## The strain along [11-20] under uniaxial stress at which YScIn2N4 (R-3m) reaches a given band gap

Question: at which strain along [11-20] under uniaxial stress does the band gap of YScIn2N4 (R-3m) reach 2.243 eV, within 0.020 eV? Calculations with r2SCAN in the unnamed code answer it. The set of possible settings is fixed. It consists of -4.5, -3, -1.5 and 0 %.

The search begins at 0 %, with a result of 2.377 eV.

The first run used a setting at one end of the range. Its result was too high. Only settings on one side remain. The next run uses -1.5 % and gives 2.249 eV.

That meets the tolerance, and the search stops after two runs.